On the pressure at which Nb (bcc) attains a set mean nearest-neighbour distance

At which pressure does the mean nearest-neighbour distance of Nb (bcc) come to 2.841 Å, within 0.003 Å? Calculations with EAM, run in LAMMPS, are used to answer this. Runs are restricted to the settings 0, 3, 6, 9 and 12 GPa.

At 0 GPa, the first result is 2.865 Å. So far the result is too high. It is known that pressure usually brings the atoms closer together. The next setting was therefore 3 GPa, which gave 2.848 Å. The step went the right way and fell short, so 6 GPa is tried next. It gives 2.832 Å. A target of 2.841 Å falls between the results of the adjacent settings 3 GPa and 6 GPa. Both miss the tolerance. The best available is 3 GPa, at 2.848 Å. The target is reached at about 4.3 GPa on a straight line between the two results.